We look for the shear strain between [100] and [001] that brings the mean nearest-neighbour distance of Be2PtRu (P4/mmm) to 2.3806 Å, with a tolerance of 0.0010 Å. Each run uses PBEsol in VASP. Only the settings 0, +1.2, +2.4 and +3.6 % are available for runs.

The search begins at 0 %, which gives 2.3986 Å.

The first value is too high, and the setting behind it already lies at the edge of the range. The remaining candidates all lie on one side, and +1.2 % comes next. It yields 2.3895 Å.

A linear estimate from the last two runs points to about +2.4 %. You take the closest setting, +2.4 %, and get 2.3804 Å.

The value is within the tolerance, and the search ends after three runs.